The task is to find which of 11 crystals that contain lithium comes to a formation energy of -1.68 eV/atom, allowing 0.08 eV/atom. The candidates are calculated with MACE-MPA-0 in MACE, one at a time. The table below lists the mean nearest-neighbour distance of each candidate, taken from earlier calculations.

| candidate | structure | mean nearest-neighbour distance (Å) |
|---|---|---|
| SrLi2TaNbO7 | P4/mmm | 2.06 |
| NaLi7O4 | R-3m | 1.87 |
| LiGaSe2 | I-42d | 2.48 |
| Li2BiPO6 | R3 | 1.85 |
| LiAlO2 | I4_1/amd | 1.91 |
| Na3LiO2 | Pn-3m | 2.35 |
| Li2NbAgO4 | P-6m2 | 2.02 |
| LiBTe2 | R3m | 2.34 |
| CsLiNb2O6 | R3m | 2.01 |
| Li5PCl2 | P2/m | 2.46 |
| Li2InRhO4 | P-3m1 | 1.88 |

Previous results for crystals that contain lithium indicate that the formation energy is mostly higher where the mean nearest-neighbour distance is larger. This relation guided the search.

1. Li5PCl2 is calculated first, with a result of -1.25 eV/atom.
2. The result lies above the target, so LiBTe2 is tried next, as its mean nearest-neighbour distance is smaller (2.34 Å). It gives 0.04 eV/atom.
3. The result for LiBTe2 moved away from the target, against the rule of thumb, so the mean nearest-neighbour distance is not all that counts. The search goes on from here. Since the result is above the target, a crystal with a smaller mean nearest-neighbour distance is chosen next. This is Li2BiPO6, whose mean nearest-neighbour distance is 1.85 Å, and it gives -1.74 eV/atom.

Since this lies within the tolerance, this crystal is the one being searched for.